Goal: find the pressure that brings the lattice parameter a of AlGa3As2N2 (P3m1) to 3.4560 Å within 0.0060 Å, using PET-MAD-S 1.6 calculations in UPET 0.3.1. Runs are available only at 0, 2.5, 5, 7.5 and 10 GPa.

At 0 GPa the result is 3.5741 Å. Status: the value is too high. From physics, pressure usually shortens the lattice parameters. I therefore ran 5 GPa next, which returned 3.5108 Å.

A straight line through the last two runs reaches the target at about 9.3 GPa. The nearest available setting is 10 GPa, which gives 3.4569 Å. The result is within tolerance of the target, so no further runs are needed. Total: three runs.